The strain along [010] under uniaxial stress at which the Fermi velocity of TiSi (Cmmm) reaches 4.3 ×10⁵ m/s, within 0.1 ×10⁵ m/s, was determined by calculations with optB88-vdW in Quantum ESPRESSO 7.5. Structural relaxation had been carried out beforehand with PBEsol. The answer has to be looked for among -3, -1.5, 0 and +3 %, since runs are possible at these settings only.

The search was started at 0 %, where 4.5 ×10⁵ m/s was obtained. Too high a value was obtained, and one run does not show which way to go. A second run at -1.5 % gave 4.6 ×10⁵ m/s.

A straight line through the last two runs reaches the target at about +3.0 %. The nearest available setting, +3 %, was run next and gave 4.3 ×10⁵ m/s. The target of 4.3 ×10⁵ m/s is met within the tolerance, so no further runs were needed.